The lattice parameter c of W4TeSe4S3 (Cm) as a function of share of W replaced by Nb

Calculations with LDA, run in SIESTA, were set up to find the share of W replaced by Nb at which the lattice parameter c of W4TeSe4S3 (Cm) reached 5.762 Å, give or take 0.010 Å. Only a fixed set of settings was available for the simulations: 0, 25, 50, 75 and 100 %.

A first calculation at 25 % yielded 5.684 Å. The value was below the target, but one run gave no direction, so the next was made at 0 %, giving 5.606 Å. Drawing a straight line through the two latest results suggested about 50 %. The nearest setting, 50 %, gave 5.760 Å. This matched 5.762 Å closely enough, and the search was complete.